### Finding a target bulk modulus within crystals that contain cadmium

Using Stillinger-Weber in LAMMPS, we calculate the bulk modulus of 12 crystals that contain cadmium one by one until a value of 52 GPa, within 1 GPa, is found. The table below lists the volume per atom of the candidates, as obtained in earlier calculations.

```
candidate,structure,volume per atom (Å³)
Cd3HgTe3S,Ima2,31.5
Cd5HgTe3S3,P3m1,29.1
Zn6CdTe5Se2,R3m,27.4
Cd4Hg2TeSe5,P3m1,28.7
Zn3Cd5Te2Se2S4,Cm,25.7
Zn7CdTeSe3S4,Pm,22.7
Zn2CdHg2S5,Imm2,22.9
Cd4SeS3,P3m1,25.5
Zn2CdHgTe4,R3m,31.0
Cd5HgSe4S2,P3m1,26.8
Cd4TeSe2S,Cm,28.4
Cd4TeSe2S,P1,28.4
```

In crystals that contain cadmium, as earlier results show, those with a larger volume per atom mostly have a lower bulk modulus. The search is directed accordingly.

The first candidate is Zn2CdHgTe4, with a bulk modulus of 48 GPa. Since the result is too low, the next candidate should have a smaller volume per atom. We choose Cd5HgTe3S3, with 29.1 Å³, and obtain 50 GPa. A straight line through the last two results puts the target at a volume per atom of about 27.2 Å³. Of the crystals left, Zn6CdTe5Se2 comes nearest, with 27.4 Å³, and gives 60 GPa. From the last two results, a linear estimate suggests a volume per atom of about 28.8 Å³. We therefore calculate Cd4Hg2TeSe5, whose volume per atom of 28.7 Å³ is the closest left, and obtain 50 GPa. This is too low, so a crystal with a smaller volume per atom comes next: Cd4TeSe2S (Cm), whose volume per atom is 28.4 Å³. It gives 52 GPa. With this result, the crystal sought has been found, after five runs in total.